This entry tracks a search over biaxial strain in the (001) plane for NaMgF3 (Pnma). The target is a minimum direct gap of 9.80 eV within 0.01 eV, and each run uses PBEsol0 in VASP. Before these calculations, all crystal structures had been relaxed with r2SCAN. Runs can be done at 0, +0.75, +1.5 and +2.25 % only.

Starting point +0.75 % yields 9.95 eV. Above target so far. To find out which way to go, the next run is at +1.5 % and gives 9.88 eV. The target should fall at about +2.36 %, going by a straight line through the last two runs. +2.25 % is the nearest available choice and gives 9.80 eV. This meets the tolerance. Search finished.

For reference, here are the runs above in the sequence they were carried out.

| strain (%) | minimum direct gap (eV) |
|---|---|
| 0.75 | 9.95 |
| 1.5 | 9.88 |
| 2.25 | 9.80 |